Finding the strain along [010] under uniaxial stress at which TiSiGe (Fdd2) reaches a target mean nearest-neighbour distance

Using the unnamed code with PBEsol, the search determines the strain along [010] under uniaxial stress at which the mean nearest-neighbour distance of TiSiGe (Fdd2) equals 2.591 Å, within a tolerance of 0.001 Å. The available settings are 0, +0.5, +1 and +1.5 %, and runs at any other setting are not possible.

The first run, at 0 %, gives 2.568 Å. It is known that stretching a crystal usually moves its atoms apart. With the value so far too low, the workflow continues on the side this indicates and calculates +1 %, which yields 2.584 Å. Drawing a straight line through the two most recent results puts the target near +1.44 %, so the next run uses the closest available setting, +1.5 %, and obtains 2.591 Å. Since the result falls inside the tolerance, the search is complete after three runs.

The following table gathers the runs from the preceding steps, kept in the order in which they were made.

| strain (%) | mean nearest-neighbour distance (Å) |
|---|---|
| 0 | 2.568 |
| 1 | 2.584 |
| 1.5 | 2.591 |